**Minimum direct gap of Cd8SeS7 (P3m1) as a function of strain along [1-100] under uniaxial stress**

For Cd8SeS7 (P3m1), we look for the strain along [1-100] under uniaxial stress that brings the minimum direct gap to 0.45 eV, to within 0.01 eV, using LDA calculations in GPAW 26.7.0. The available settings are limited to 0, +1.5, +3 and +4.5 %.

First up is 0 %, giving 0.60 eV. Run one used an extreme setting, and its value was too high. That leaves settings on one side only, and +3 % comes next, giving 0.50 eV. Drawing a straight line through the last two results puts the target near +4.5 %. We run the nearest available setting, +4.5 %, and get 0.45 eV. This result is within tolerance, and the search is done.